# Screening of crystals that contain zinc for a target elastic constant C33

The task is to find, among 16 crystals that contain zinc, one whose elastic constant C33 equals 255 GPa within 8 GPa. Each candidate is calculated in turn with VASP at the LDA level. The mean nearest-neighbour distance of each candidate is known from earlier calculations and is listed in the following table.

```
candidate         mean nearest-neighbour distance (Å)
Mg3ZnSe4 (P3m1)                                 2.494
ZnSe (P4/nmm)                                   2.482
MnZn2Ni (P4/mmm)                                2.477
ZnCdSeS (R3m)                                   2.375
ScZnAlO4 (R3m)                                  1.908
ZnO (P4_2/mnm)                                  1.919
Zn3Te2Se (I-4m2)                                2.521
MgZnO2 (P3m1)                                   1.951
MgZn2CdO4 (P3m1)                                1.968
MgZn2O3 (P3m1)                                  1.948
CaZnO2 (P3m1)                                   2.003
ZnHg3Te4 (P-4m2)                                2.728
MgZnSn2O6 (R3)                                  2.020
MgZnSe2 (R3m)                                   2.448
Zn2CdO3 (P3m1)                                  1.971
ZnCdO2 (P3m1)                                   1.994
```

For crystals that contain zinc, a lower elastic constant C33 has mostly been found together with a larger mean nearest-neighbour distance in earlier results, and candidates are chosen on this basis. The first crystal calculated is MgZnSe2, with an elastic constant C33 of 104 GPa. Too low a value calls for a smaller mean nearest-neighbour distance, and MgZn2O3, with 1.948 Å, is calculated next, yielding 242 GPa. The value falls short of the target. Next, ScZnAlO4 is chosen for its smaller mean nearest-neighbour distance (1.908 Å), and 327 GPa is obtained. Too high a value calls for a larger mean nearest-neighbour distance, and ZnO, with 1.919 Å, is calculated next, yielding 254 GPa. The target, 255 GPa, is met by this crystal, which is therefore the one sought.